At which strain along [0001] under uniaxial stress does the Fermi velocity of Re (P6_3/mmc) reach 5.41 ×10⁵ m/s, within 0.02 ×10⁵ m/s? Calculations with PBEsol in Elk 10.4.9 answer this. All crystal structures were first relaxed with a different method, namely PBE, and then used in these calculations. For this question the available settings are 0, +1, +2 and +3 %, and the answer must be drawn from among them.

At 0 %, the starting point, the result is 5.26 ×10⁵ m/s.

Because the opening run used a setting at the end of the range and fell short, every remaining candidate lies on a single side of it. We take +1 % next and obtain 5.40 ×10⁵ m/s.

That is within the tolerance, and the search stops here.